## Finding a crystal with a given surface energy among films with (001) faces that contain tellurium

The aim is to find a crystal among 14 films with (001) faces that contain tellurium whose surface energy is 0.61 J/m², accurate to 0.03 J/m². Candidates are run one at a time with PET-OMat-S in UPET 0.3.1. The table below lists the mean nearest-neighbour distance for each candidate, taken from earlier calculations.

\begin{tabular}{lrrr}
\hline
candidate & crystal structure & film & mean nearest-neighbour distance (Å) \\
\hline
IrTe2(001) & Pa-3 & 9.8 Å & 2.625 \\
PdTe2(001) & Pa-3 & 6.7 Å & 2.709 \\
LaTe(001) & rock salt & 19.5 Å & 3.192 \\
Pb3TeSe2(001) & Immm & 19.8 Å & 3.030 \\
KNaTe(001) & Pnma & 18.7 Å & 3.230 \\
AuTeI(001) & P2\_1/c & 10.7 Å & 2.662 \\
FeSbTe(001) & P2\_1/c & 11.7 Å & 2.489 \\
GeTe(001) & P4/nmm & 4.4 Å & 2.781 \\
Ag2Te(001) & P2\_1/c & 15.5 Å & 2.824 \\
TeO2(001) & P2\_12\_12\_1 & 17.6 Å & 1.892 \\
InTe(001) & rock salt & 15.7 Å & 3.094 \\
FeTe2(001) & Pnnm & 11.5 Å & 2.502 \\
Ru2Sb2TeS(001) & P2\_1 & 6.0 Å & 2.426 \\
VCr2Te4(001) & C2/m & 6.1 Å & 2.589 \\
\hline
\end{tabular}

Among films with (001) faces that contain tellurium, a larger mean nearest-neighbour distance has mostly gone with a lower surface energy in earlier results. We use this to choose the next candidate. Starting with PdTe2(001), the result is 0.20 J/m². Too low, then, so we look for a smaller mean nearest-neighbour distance and pick Ru2Sb2TeS(001) (2.426 Å). The result is 1.34 J/m². The linear estimate from the last two results is a mean nearest-neighbour distance of about 2.607 Å. The closest remaining candidate is IrTe2(001), at 2.625 Å, which gives 0.36 J/m². From a straight line through the last two results, the mean nearest-neighbour distance we want is about 2.574 Å. The nearest remaining candidate is VCr2Te4(001) (2.589 Å), giving 0.56 J/m². The value falls short of the target, which points to a smaller mean nearest-neighbour distance. The next candidate is FeTe2(001), with 2.502 Å, giving 0.77 J/m². The results gathered so far, together with the search rule, narrow the mean nearest-neighbour distance of the wanted crystal to between 2.502 Å and 2.589 Å. As there are no untried candidates in that range, the search ends here. The closest we got was VCr2Te4(001)'s value of 0.56 J/m².